Our goal here: a lattice parameter a of 3.048 Å for ZrCl2 (single layer), within 0.020 Å, by choosing the right share of Cl replaced by F. All runs are done with PBEsol in Quantum ESPRESSO. The available settings are 0, 33.3, 66.7, 83.3 and 100 %. Nothing in between can be computed.

Our starting point is 83.3 %, with a result of 3.091 Å. We are above the target and do not yet know which way to go, so we also run at 33.3 %. That gives 3.239 Å.

A linear estimate from the last two runs points to about 98 %. We take 100 %, the closest available setting, and get 3.051 Å. This is within the tolerance of the target, so the search stops here.